Which of these 9 crystals that contain osmium reaches a maximum zone-centre phonon frequency without LO shift of 480.79 cm⁻¹, within 10.00 cm⁻¹? We find out by running r2SCAN in VASP on one candidate after another.

Here are the candidates with their known mean atomic mass:

| candidate | structure | mean atomic mass (u) |
|---|---|---|
| ZrOs | CsCl type | 141 |
| OsS2 | Pa-3 | 85 |
| TiOs | CsCl type | 119 |
| OsAs2 | Pnnm | 113 |
| OsSb2 | Pnnm | 145 |
| OsO3 | ReO3 type | 60 |
| HfOs | CsCl type | 184 |
| OsSi | P2_13 | 109 |
| OsP2 | Pnnm | 84 |

Earlier results for crystals that contain osmium show that those with a higher mean atomic mass mostly have a lower maximum zone-centre phonon frequency without LO shift. We use this to guide the choice.

Our first calculation, for OsO3, gives 727.10 cm⁻¹. Above the target, so we choose OsSi, whose mean atomic mass of 109 u is higher, and obtain 481.47 cm⁻¹. This is the crystal we were looking for, found after two runs.